The aim is to find which of 14 crystals of space group P-3m1 has a transverse speed of sound of 3.75 km/s, within 0.10 km/s. The transverse speed of sound is calculated for one candidate at a time, with PET-OMAD-S in UPET 0.3.1. The table below gives the known mean atomic mass for every candidate.

\begin{tabular}{lr}
\hline
candidate & mean atomic mass (u) \\
\hline
CaMg2Sb2 & 66.4 \\
Ir3Si2 & 126.6 \\
Li13Ge5 & 25.2 \\
CaMg2As2 & 47.7 \\
Mg3P2 & 27.0 \\
Y3InAg2 & 99.5 \\
CaCd2Sb2 & 101.7 \\
CsRb2I3 & 114.1 \\
CaMg2Bi2 & 101.3 \\
Cd2SnS3 & 73.3 \\
Lu2Mg3Sc & 78.0 \\
CaMg2N2 & 23.3 \\
CsLi3S2 & 36.3 \\
V2C & 38.0 \\
\hline
\end{tabular}

The choice of candidates rests on earlier results for crystals of space group P-3m1. In these, the transverse speed of sound is mostly lower where the mean atomic mass is higher.

1. The first calculation is for Lu2Mg3Sc. It yields a transverse speed of sound of 2.07 km/s.
2. A result that is too low calls for a lower mean atomic mass. The candidate CaMg2N2 has 23.3 u. It yields 5.12 km/s.
3. Line through the last two results: mean atomic mass ≈ 47.9 u. Nearest candidate left is CaMg2As2 at 47.7 u. It gives 3.23 km/s.
4. A straight line through the last two points indicates a mean atomic mass of about 41.0 u, and V2C, whose mean atomic mass of 38.0 u is the nearest among the rest, returns 3.82 km/s.

With this result, the target of 3.75 km/s is met within the tolerance. The crystal sought has thus been found.